Here the question is which of 9 crystals of space group P6_3mc gives a minimum direct gap of 1.45 eV. A deviation of 0.06 eV is allowed. The minimum direct gap is calculated candidate by candidate, using r2SCAN+D3(BJ)-ATM in the unnamed code. For each candidate, the mean atomic mass is known in advance. It is shown below.

\begin{tabular}{lr}
\hline
candidate & mean atomic mass (u) \\
\hline
GaInTe2 & 109.94 \\
Ga2InAs3 & 79.84 \\
CaGaAsO & 50.18 \\
SnS2 & 60.94 \\
GaS & 50.89 \\
CaInAsO & 61.45 \\
WSeS & 98.29 \\
InS & 73.44 \\
CaAlAsO & 39.50 \\
\hline
\end{tabular}

Earlier results cover crystals of space group P6_3mc. In them, the minimum direct gap is mostly smaller where the mean atomic mass is higher. This helps decide which candidate to try.

The first candidate is InS. Its minimum direct gap comes out at 1.26 eV.

This lies below the target. A lower mean atomic mass should help. CaInAsO is taken next, with a mean atomic mass of 61.45 u. The result is 1.34 eV.

A linear estimate from the last two results gives a mean atomic mass of about 44.96 u. CaGaAsO is nearest among those left. Its mean atomic mass is 50.18 u, and it gives 2.28 eV.

Draw a straight line through the last two results. It reaches the target near a mean atomic mass of 60.13 u. The closest remaining candidate is SnS2, with 60.94 u. Its result is 1.90 eV.

Consider where the search now stands. Judging by the results and the search rule, the wanted mean atomic mass lies between 60.94 u and 61.45 u. Every candidate still untried falls outside this interval. The best result so far is that of CaInAsO. It reached 1.34 eV. The search therefore closes without a match.